Here the search is over 10 crystals that contain potassium for a minimum direct gap of 2.23 eV, allowing 0.10 eV. The calculations are done one at a time with PBEsol in the unnamed plane-wave code.

Here is the formation energy for each candidate, taken from earlier calculations:

```json
[
  {"candidate": "KLuZnH6", "structure": "P3m1", "formation energy (eV/atom)": -0.166},
  {"candidate": "KScZr2O6", "structure": "P4/mmm", "formation energy (eV/atom)": -2.922},
  {"candidate": "KYF4", "structure": "R-3m", "formation energy (eV/atom)": -3.715},
  {"candidate": "K2TiSb2S6", "structure": "P-3", "formation energy (eV/atom)": -0.919},
  {"candidate": "KLaZr2O6", "structure": "Amm2", "formation energy (eV/atom)": -3.262},
  {"candidate": "KAuRe2O8", "structure": "I-4", "formation energy (eV/atom)": -1.438},
  {"candidate": "KLaZrO4", "structure": "P4/nmm", "formation energy (eV/atom)": -3.104},
  {"candidate": "K2TiF6", "structure": "P-3m1", "formation energy (eV/atom)": -3.276},
  {"candidate": "K4HfCS6", "structure": "Imm2", "formation energy (eV/atom)": -0.959},
  {"candidate": "KAl4IO6", "structure": "P6/mmm", "formation energy (eV/atom)": -2.244}
]
```

Earlier results show that, for crystals that contain potassium, those with a higher formation energy mostly have a smaller minimum direct gap. The choice of candidates follows this.

Starting with K2TiSb2S6, the calculated minimum direct gap is 0.80 eV. Since the result is too low, I moved to a crystal with a lower formation energy, namely KAuRe2O8 (-1.438 eV/atom), which gives 1.34 eV. A straight line through the last two results puts the target at a formation energy of about -2.293 eV/atom. Of the remaining candidates, KAl4IO6 is closest, at -2.244 eV/atom, and it gives 1.81 eV. From a straight line through the two most recent results, the target should sit at a formation energy of about -2.964 eV/atom. The best match left is KScZr2O6 at -2.922 eV/atom, giving 1.99 eV. The value is below the target. A crystal with a lower formation energy is needed, so I took KLaZrO4 (formation energy of -3.104 eV/atom), and it gives 3.55 eV. So the search stops here without a hit. From what we have computed and the rule we followed, the formation energy of the wanted crystal should lie between -3.104 eV/atom and -2.922 eV/atom. None of the remaining untried candidates lies there, and the nearest value we found was 1.99 eV, for KScZr2O6.